Among 12 crystals that contain silicon, a crystal is sought whose minimum direct gap equals 2.8 eV, within 0.1 eV. Each candidate is calculated in turn with rSCAN in GPAW. The geometries come from an earlier relaxation with PBEsol.

Known values of the mean atomic mass for all candidates appear in the table below.

```
candidate   structure  mean atomic mass (u)
Si3Ge2             Cm                 45.90
SiGe            P-6m2                 50.36
TiSi5N8         F-43m                 21.45
SiO2           P3_121                 20.03
Cd2SiGeO6          R3                 42.15
SiGeO4           Cmmm                 27.45
HfSi5N8         F-43m                 30.78
ZrSi5N8         F-43m                 24.55
Fe4Si3Ge           R3                 47.53
HfSiO4           Cmmm                 45.10
Si3Ge2SnN8         C2                 32.88
Si5PbN8         F-43m                 32.83
```

Previous results show a trend within crystals that contain silicon: a higher mean atomic mass mostly goes with a smaller minimum direct gap. The search uses this to choose.

1. The search starts with HfSi5N8, whose minimum direct gap is found to be 4.0 eV.
2. Since the result exceeds the target, the next candidate is Cd2SiGeO6, with a higher mean atomic mass of 42.15 u. Its result is 2.8 eV.

The result matches the target of 2.8 eV within the tolerance, so this is the crystal that was looked for.